This search looks for a band gap of 3.66 eV, within 0.10 eV, among 8 crystals of space group P4mm that contain oxygen. Each candidate is calculated in turn with r2SCAN in VASP 6.6.1. The crystal structures were relaxed beforehand with LDA.

The table below lists the known mean atomic mass of each candidate.

\begin{tabular}{lr}
\hline
candidate & mean atomic mass (u) \\
\hline
Ba2TiSnO6 & 54 \\
WSeO6 & 45 \\
Sr2HfTiO6 & 50 \\
WTeO6 & 51 \\
CrWO6 & 41 \\
BaCaHf2O6 & 63 \\
ZrSnPb2O6 & 72 \\
WMoO6 & 47 \\
\hline
\end{tabular}

Among crystals of space group P4mm that contain oxygen, those with a higher mean atomic mass mostly have a larger band gap, according to earlier results. The search uses this trend. The first candidate is Sr2HfTiO6. Its band gap comes out as 3.16 eV. The result is too low. We therefore pick a crystal with a higher mean atomic mass: Ba2TiSnO6, at 54 u. It gives 3.34 eV. By a linear estimate, the target corresponds to a mean atomic mass of about 61 u. BaCaHf2O6, at 63 u, is the nearest remaining choice. It yields 4.11 eV. A total of three runs did not yield the wanted crystal. The search rule, together with these results, points to a mean atomic mass between 54 u and 63 u. None of the untried candidates has a mean atomic mass within these bounds. The result closest to the target was that of Ba2TiSnO6, at 3.34 eV.